# Finding the biaxial strain in the (001) plane that gives NbH (I4/mmm) a chosen density of states near the Fermi level

The goal here is to find the biaxial strain in the (001) plane at which NbH (I4/mmm) has a density of states near the Fermi level of 0.35 states/eV per atom, within 0.01 states/eV per atom. We answer this with r2SCAN, using VASP. Calculations are available at -1.5, -0.75, 0, +0.75 and +1.5 % and at no other settings.

We start at 0 %. This gives 0.41 states/eV per atom. This is too high, and a single run does not show which way to go. So a second run is made at +0.75 %. It gives 0.38 states/eV per atom. Following a straight line through the last two points, the target should lie near +1.50 %. So the next run is at +1.5 %, the closest setting, and gives 0.35 states/eV per atom. This meets the tolerance, and the search finishes.